Suppose we need the volume per atom of W5Mo3N8 (C2/m) to be 9.93 Å³, to within 0.01 Å³. At which strain along [001] under uniaxial stress does that happen? Calculations with MACE-MPA-0 in MACE can tell us. Keep in mind that runs can only be done at the following settings: -2.4, -1.2, 0, +1.2 and +2.4 %.

The first calculation, at +2.4 %, gives 10.07 Å³. So far the value is too high. Since stretching a crystal usually gives it more volume, the next setting should lie on the side this points to, so we try +1.2 %. It gives 10.00 Å³. A straight line through the last two runs reaches the target at about 0.0 %. The nearest available setting is 0 %, which gives 9.93 Å³. Since this lies within the tolerance, no further runs are needed.